**Which of the crystals of space group R-3m has the wanted maximum zone-centre phonon frequency without LO shift**

Among 10 crystals of space group R-3m, which one has a maximum zone-centre phonon frequency without LO shift of 708 cm⁻¹ (within 20 cm⁻¹)? We compute candidates singly with PBEsol in VASP 6.6.1.

We start from the mean nearest-neighbour distance of the candidates, which earlier calculations provide and the following table shows.

| candidate | mean nearest-neighbour distance (Å) |
|---|---|
| AuIrS2 | 2.305 |
| Bi4Te3 | 3.095 |
| Al3NO3 | 1.854 |
| BaSnF6 | 2.084 |
| K4ZnP2 | 2.811 |
| ZnPbS2 | 2.654 |
| BaSiF6 | 1.840 |
| BaMgC2O6 | 1.529 |
| BaGeF6 | 1.936 |
| SrZrN2 | 2.353 |

Earlier results for crystals of space group R-3m show that those with a larger mean nearest-neighbour distance mostly have a lower maximum zone-centre phonon frequency without LO shift. We use this to guide the choice.

1. We start with K4ZnP2, which gives 412 cm⁻¹.
2. The result falls short of the target. Next comes AuIrS2, whose mean nearest-neighbour distance is smaller at 2.305 Å, and it yields 462 cm⁻¹.
3. Since the value is too low, we choose BaSnF6, with a smaller mean nearest-neighbour distance of 2.084 Å, and obtain 565 cm⁻¹.
4. A straight line through the last two results places the target at a mean nearest-neighbour distance of about 1.777 Å. Among the remaining candidates, BaSiF6 comes nearest, with 1.840 Å, and gives 709 cm⁻¹.

The search ends with BaSiF6, which gives 709 cm⁻¹ and meets the target of 708 cm⁻¹.